The question for Ti (hcp) is at which shear strain between [0001] and [1-100] its mean nearest-neighbour distance reaches 2.848 Å, within 0.004 Å. We are answering it with MEAM calculations in LAMMPS 22 Jul 2025. Runs are only possible at 0, +1.8, +3.6 and +5.4 %.

Starting from 0 %, we get 2.896 Å. A value that is too high from the very end of the range narrows things down to one side. Our next run therefore used +1.8 %, and it returned 2.872 Å. The linear estimate from the two most recent runs is about +3.6 %, so we went to the nearest available setting, +3.6 %. That gives 2.848 Å. This is close enough to the target of 2.848 Å, and we stop after three runs.